The task is to find the pressure that brings the lattice parameter c of Cr5Te8 (P-3m1) to 6.124 Å within 0.007 Å. To this end, calculations were performed with MACE-MPA-0 in MACE. The available settings are limited to 0, 0.5, 1 and 2 GPa, and calculations at intermediate values are not possible.

The initial run was made at 0 GPa and produced 6.270 Å.

It is established that pressure usually shortens the lattice parameters. Given that the value so far is too high, the next setting to examine is 1 GPa, and its result is 6.192 Å.

A straight line through the last two runs reaches the target at about 1.87 GPa. The nearest available setting is 2 GPa, which gave 6.128 Å.

The result is within the tolerance, so no further runs are required.